Which of these 8 crystals of space group Fd-3m reaches a maximum zone-centre phonon frequency without LO shift of 178 cm⁻¹ (within 10 cm⁻¹)? We check one candidate after another with r2SCAN calculations in the unnamed code.

We already have the mean atomic mass for each candidate, so we list it here:

| candidate | mean atomic mass (u) |
|---|---|
| HfS2 | 80.87 |
| NaTe2O6 | 41.58 |
| Ge3Sb4 | 100.70 |
| KTe2O6 | 43.37 |
| Ge3N4 | 39.13 |
| PbS2 | 90.44 |
| SnS2 | 60.94 |
| Co3S4 | 43.58 |

Earlier results for crystals of space group Fd-3m show that those with a higher mean atomic mass mostly have a lower maximum zone-centre phonon frequency without LO shift. We use that to pick the next candidate.

1. We start with KTe2O6, which gives 600 cm⁻¹.
2. That is too high, so we pick a crystal with a higher mean atomic mass next: HfS2, whose mean atomic mass is 80.87 u. It gives 335 cm⁻¹.
3. Too high, so the next candidate should have a higher mean atomic mass. We take Ge3Sb4 (100.70 u) and get 183 cm⁻¹.

So this crystal matches within the tolerance, and the search stops here.